The task is to find, among 17 films with (110) faces that contain silver, a crystal whose work function is 4.59 eV, within 0.07 eV. Each candidate is calculated in turn with PBE as implemented in the unnamed plane-wave code. The table below lists the mean nearest-neighbour distance of the candidates, as obtained in earlier calculations.

| candidate | crystal structure | film | mean nearest-neighbour distance (Å) |
|---|---|---|---|
| Ni2Cu2Ag2SnSb(110) | – | 9 Å, Sb at the surface | 2.607 |
| Mg2Ti2InTlAg2(110) | – | 10 Å, In at the surface | 2.857 |
| Al3Ag(110) | P2/c | 14.3 Å | 2.774 |
| ZnAgPt2(110) | P4/mmm | 6.1 Å | 2.671 |
| Mg2Ti2GaTlAg2(110) | – | 10 Å, Ga at the surface | 2.818 |
| MgTiTlAg(110) | F-43m | 12.0 Å | 2.863 |
| Co2CuAg(110) | P4mm | 5.7 Å | 2.459 |
| Ag5Te2Se3(110) | – | 10 Å, Te at the surface | 2.595 |
| Ag5Se3S2(110) | – | 10 Å, S at the surface | 2.455 |
| Ag5Se3Br2(110) | – | 10 Å, Br at the surface | 2.561 |
| Mg2ZnAg(110) | Heusler | 9.4 Å | 2.868 |
| ScAg2(110) | I4/mmm | 10.1 Å | 2.895 |
| NiCuAgSn(110) | F-43m | 8.9 Å | 2.631 |
| Mg2Ti2TlAg2Pb(110) | – | 10 Å, Pb at the surface | 2.863 |
| AgSe(110) | zinc blende | 14.8 Å | 2.546 |
| Ni2Cu2Ag2AuSn(110) | – | 9 Å, Au at the surface | 2.600 |
| InNi2Cu2Ag2Sn(110) | – | 9 Å, In at the surface | 2.647 |

In films with (110) faces that contain silver, as earlier results show, those with a larger mean nearest-neighbour distance mostly have a smaller work function. The search is directed accordingly.

The first candidate is NiCuAgSn(110), with a work function of 4.35 eV.

Since the result is too low, the next candidate should have a smaller mean nearest-neighbour distance. We choose Ag5Te2Se3(110), with 2.595 Å, and obtain 5.36 eV.

A straight line through the last two results puts the target at a mean nearest-neighbour distance of about 2.622 Å. Of the crystals left, Ni2Cu2Ag2SnSb(110) comes nearest, with 2.607 Å, and gives 4.29 eV.

The result lies below the target. Moving to a smaller mean nearest-neighbour distance, we calculate Ni2Cu2Ag2AuSn(110) (mean nearest-neighbour distance 2.600 Å) and find 4.63 eV.

With this result, the crystal sought has been found, after four runs in total.